This search asks which biaxial strain in the (010) plane gives Sc2AlInN4 (P2/m) a mean nearest-neighbour distance of 2.18 Å, within 0.01 Å. The calculations are done with PET-OMAD-S in UPET. Runs can be done at -3, -2, -1 and 0 %, but not at any setting in between or beyond.

A first calculation at -1 % yields 2.15 Å.

So far the value is too low. Since stretching a crystal usually moves its atoms apart, the next setting to try is 0 %, which gives 2.18 Å. That falls close enough to 2.18 Å, and the search is done.